Finding a target formation energy in crystals that contain niobium

Goal: among 13 crystals that contain niobium, find one whose formation energy is -0.97 eV/atom within 0.02 eV/atom. Calculations use r2SCAN+D3(BJ) in VASP 6.6.1, one crystal at a time. The mean atomic mass of each candidate is already known:

| candidate | structure | mean atomic mass (u) |
|---|---|---|
| NbSnS4 | P3m1 | 56.64 |
| TaNbPdS6 | Cm | 63.63 |
| NbWMo2S8 | Imm2 | 60.43 |
| NbW3Se2S6 | Pm | 82.89 |
| HfNb2Te6 | P-31m | 125.54 |
| Nb2MoSnSe8 | Pmm2 | 86.02 |
| Nb3WTeSe4S3 | Cm | 83.52 |
| NbW3TeSe4S3 | Cm | 98.67 |
| TaNbMo2S8 | Pm | 60.19 |
| NbWTe4 | Cm | 131.19 |
| NbWMo2Se8 | Pmm2 | 91.70 |
| NbSnSe4 | C2/m | 87.92 |
| TaNb3TeS7 | Cm | 67.64 |

We use a trend from earlier results for crystals that contain niobium: where the mean atomic mass is higher, the formation energy is mostly higher.

1. The search begins with TaNb3TeS7. The result is -1.17 eV/atom.
2. That falls short. A higher mean atomic mass should help, so we take NbSnSe4 with 87.92 u. It yields -0.64 eV/atom.
3. From the last two results, a straight line gives about 75.29 u for the mean atomic mass. We take NbW3Se2S6 (82.89 u) and get -0.82 eV/atom.

Summary: no hit. Expected mean atomic mass: between 67.64 u and 82.89 u, based on the results and the search rule. Untried candidates in that range: none. Closest result: NbW3Se2S6, with -0.82 eV/atom.